Which strain along [110] under uniaxial stress gives SnTe (rock salt) the wanted volume per atom

Here is how I found the strain along [110] under uniaxial stress at which SnTe (rock salt) has a volume per atom of 32.84 Å³, to within 0.01 Å³. All runs were done with PET-MAD-S 1.6 in UPET. Bear in mind that the calculations can be set up at 0, +0.8, +1.6 and +2.4 % and at no other settings.

The first run, at 0 %, gave 32.59 Å³. The value so far was too low, and since stretching a crystal usually gives it more volume, the next setting had to lie on the side that corrects this. I chose +0.8 %, which gave 32.68 Å³. On a straight line through the previous two points the target falls at about +2.22 %. Taking the nearest setting, +2.4 %, gave 32.83 Å³. Since this lies within the tolerance, the search was complete after three runs.